Calculations with r2SCAN in VASP 6.6.1 are used to find at which strain along [001] under uniaxial stress the band gap of PbS (rock salt) equals 0.722 eV, within 0.005 eV. Calculations are available only at -1.2, 0, +1.2 and +2.4 %.

At 0 %, the first calculation gives 0.673 eV. Too low so far. A second run at +2.4 % is needed to see which way to go, and it gives 0.722 eV. The result is within the tolerance, and with that the search is complete after two runs.